Which of 11 crystals of space group Imm2 that contain oxygen has a band gap of 1.61 eV, within 0.20 eV? The band gap is calculated with HSE06@PBE in GPAW 26.7.0, one candidate at a time. Structures were not relaxed with the method used here but earlier, with PBEsol.

The mean atomic mass of each candidate is already known and is listed below:

| candidate | mean atomic mass (u) |
|---|---|
| NaLaZr2O6 | 44.0 |
| SiGeO4 | 27.5 |
| Sr2Ca2Sb2O | 73.6 |
| ZrSiO4 | 30.6 |
| Mg2Cd2SiGeO8 | 35.9 |
| Sr2Ca2Bi2O | 98.5 |
| MgZrAl2O6 | 26.5 |
| Cs5RbO6 | 70.5 |
| Hf2SiPbO8 | 60.0 |
| SnSiO4 | 35.1 |
| Si2SnPbO8 | 42.5 |

For crystals of space group Imm2 that contain oxygen, the mean atomic mass and the band gap mostly move in opposite directions in earlier results, with a higher mean atomic mass going with a smaller band gap. The choice below follows this.

First, Hf2SiPbO8 is calculated, giving 2.72 eV. Since the result is too high, we pick a crystal with a higher mean atomic mass, namely Cs5RbO6 (70.5 u), and get 3.41 eV. Contrary to the rule of thumb, the result for Cs5RbO6 lies further from the target, which shows that mean atomic mass is not all that matters. We carry on. With the value above the target, Sr2Ca2Bi2O is chosen for its higher mean atomic mass of 98.5 u. It yields 1.49 eV. That is within the tolerance, so this crystal is the answer, found after three runs.